This search looks for a net spin moment per atom of 0.622 μB, within 0.020 μB, among 8 sheets that contain vanadium. Each candidate is calculated in turn with r2SCAN in GPAW.

The following table lists the mean nearest-neighbour distance of every candidate from earlier calculations.

| candidate | mean nearest-neighbour distance (Å) |
|---|---|
| HfVTe2S2 | 2.568 |
| VSeS | 2.407 |
| VClO | 2.106 |
| VCrCl6 | 2.359 |
| VSe2 | 2.502 |
| VS2 | 2.365 |
| HfVTeSeS2 | 2.525 |
| HfVSe2S2 | 2.485 |

In earlier results for sheets that contain vanadium, a larger mean nearest-neighbour distance usually accompanies a smaller net spin moment per atom. Candidates are chosen with this in mind. VS2 is calculated first. The result is 0.332 μB. This falls short of the target. The next candidate has a smaller mean nearest-neighbour distance. We choose VClO, with 2.106 Å, which yields 0.667 μB. This exceeds the target. The next candidate has a larger mean nearest-neighbour distance. We choose VCrCl6, with 2.359 Å, which yields 0.625 μB. This crystal is therefore the one sought, and the search ends.